A search over the biaxial strain in the (001) plane for a chosen mean nearest-neighbour distance of SiGe3O8 (Immm)

For SiGe3O8 (Immm), the goal is a mean nearest-neighbour distance of 1.8147 Å within 0.0020 Å, and rigid-ion Morse calculations in LAMMPS 22 Jul 2025 are used to find the biaxial strain in the (001) plane that achieves it. Runs were possible at -3, -2, -1 and 0 % and at no other settings, which limits the question to these points.

The search opens with a run at 0 %, which gives 1.8569 Å. The value so far was too high. Because stretching a crystal usually moves its atoms apart, the next run used -2 %, which gave 1.8287 Å. Drawing a straight line through the last two results places the target near -3.0 %. The run at -3 %, the nearest possible setting, gives 1.8139 Å. The value is therefore acceptable, and the search concludes after three runs in total.